LaRu3Si2 (P6/mmm): which biaxial strain in the (0001) plane gave the mean nearest-neighbour distance we were after

We used CP2K 2026.2 with PBE to work out which biaxial strain in the (0001) plane gave LaRu3Si2 (P6/mmm) a mean nearest-neighbour distance of 2.5609 Å, allowing 0.0010 Å either way. Only the settings 0, +1.5, +3 and +4.5 % are admissible for the calculations.

Our first try was at 0 %, which came out at 2.5886 Å. That first run, at the outermost setting, gave a value that was too high. Nothing lay past it, so we went the other way to +1.5 %, and the result was 2.5869 Å. The last change helped but fell short, so the next run went further, at +4.5 %, and gave 2.5614 Å. That landed within the tolerance, which ended the search.